Calculations with PBEsol in VASP 6.6.1 are used to determine the biaxial strain in the (100) plane at which Al2Ga4P3N3 (Cm) has a volume per atom of 14.94 Å³, to within 0.04 Å³. It should be kept in mind that the calculations were restricted to -4.5, -3, -1.5 and 0 %.

A first calculation at 0 % gives a value of 15.19 Å³. The current value is too high, and the physics offers a clear guide here: stretching a crystal usually gives it more volume. Following this, the search turns to -3 %, where the value is 14.66 Å³. A linear estimate from the last two results places the target near -1.4 %. We therefore run at -1.5 %, the closest available setting, and obtain 14.92 Å³. The run at -1.5 % gives 14.92 Å³, which meets the target of 14.94 Å³. In total, three runs were needed.

All runs mentioned in this section appear in the table below, listed chronologically.

| strain (%) | volume per atom (Å³) |
|---|---|
| 0 | 15.19 |
| -3 | 14.66 |
| -1.5 | 14.92 |